We seek the biaxial strain in the (001) plane at which Mo4Se3S5 (Pm) has a density of 6.10 g/cm³, to within 0.01 g/cm³. The density is calculated with PBE+D3(BJ) using VASP. Consider only -1.6, -0.8, 0, +0.8 and +1.6 %, since runs at any other setting are not possible here.

Start with 0 %. The result is 5.94 g/cm³. The current result is too low. It is known that stretching a crystal usually lowers its density. The search therefore moves to -0.8 %, which gives 6.01 g/cm³. A straight line through the last two runs reaches the target at about -1.83 %. The nearest available setting is -1.6 %, which gives 6.09 g/cm³. The value is accepted. In total, three runs were made.